At which strain along [100] under uniaxial stress does the band gap of B2SbAs (Cm) reach 1.294 eV, within 0.008 eV? Calculations with HSE06 in VASP answer this. Each candidate setting must come from this list: 0, +1, +2 and +3 %.

The first run, at +3 %, gives 1.134 eV. No setting lies past the first one, and that first run gives a value that is too low. The search therefore turns to the remaining side and tries +1 %, which produces 1.255 eV. Drawing a straight line through the two latest points puts the target near +0.4 %. At 0 %, the nearest setting we can use, the value is 1.297 eV. At 0 %, the result of 1.297 eV lies within the tolerance, and the search ends after three runs.